# Identifying a crystal with a set transverse speed of sound among crystals with the rock-salt structure

The aim is a transverse speed of sound of 2.027 km/s (within 0.200 km/s) among 11 crystals with the rock-salt structure. MACE-MPA-0 calculations in MACE treat one candidate at a time.

For each candidate, the mean nearest-neighbour distance from earlier calculations is shown below.

| candidate | mean nearest-neighbour distance (Å) |
|---|---|
| AlSe | 2.7277 |
| BAs | 2.3325 |
| PaN | 2.4792 |
| InAs | 2.8600 |
| HfC | 2.3253 |
| CdSe | 2.8711 |
| LaN | 2.6505 |
| ScN | 2.2582 |
| ScSb | 2.9458 |
| YN | 2.4577 |
| TiC | 2.1662 |

Within crystals with the rock-salt structure, previous results link a larger mean nearest-neighbour distance mostly to a lower transverse speed of sound. The next candidate is chosen with this in mind. First in line is LaN, with a transverse speed of sound of 3.007 km/s. A larger mean nearest-neighbour distance is needed, and CdSe (2.8711 Å) is calculated next, returning 1.978 km/s. Matching the target of 2.027 km/s, this crystal is the one sought, found after two runs.